The question was at which biaxial strain in the (0001) plane the in-plane stress of WSe2 (P6_3/mmc) reaches -2.537 GPa, within 0.200 GPa. We answered it with LDA calculations in the unnamed plane-wave code. Only the settings -1, -0.5, +0.5 and +1 % were available for the runs.

At -0.5 %, the first calculation gave -1.249 GPa.
Because more stretching needs more tensile stress and the last result was too high, the next setting followed directly: -1 %. Its run gave -2.548 GPa.
That result met the target of -2.537 GPa, and no further runs were made.